Among 8 crystals of space group P4/mbm that contain germanium, a crystal with an elastic constant C13 of 48.2 GPa (tolerance 0.7 GPa) was sought. Each candidate was calculated in turn with PET-OMat-S in UPET 0.3.1.

Values of formation energy for all candidates, taken from previous calculations, were as follows.

```json
[
  {"candidate": "Ge2Sn3", "formation energy (eV/atom)": 0.1631},
  {"candidate": "Gd2AgGe2", "formation energy (eV/atom)": -0.7051},
  {"candidate": "Li3Ge2", "formation energy (eV/atom)": -0.2745},
  {"candidate": "CaY2Ge2", "formation energy (eV/atom)": -0.7458},
  {"candidate": "Ga3Ge2", "formation energy (eV/atom)": 0.1651},
  {"candidate": "Lu2AgGe2", "formation energy (eV/atom)": -0.6592},
  {"candidate": "Y2AgGe2", "formation energy (eV/atom)": -0.7315},
  {"candidate": "Y2TiGe2", "formation energy (eV/atom)": -0.7322}
]
```

The choice was guided by earlier results for crystals of space group P4/mbm that contain germanium, among which a higher formation energy mostly went with a lower elastic constant C13.

The first candidate was Gd2AgGe2, with an elastic constant C13 of 52.3 GPa.

To bring the value down, a higher formation energy was needed. Lu2AgGe2, at -0.6592 eV/atom, was calculated and returned 47.9 GPa.

This crystal matched the requirement, and the search ended after two runs.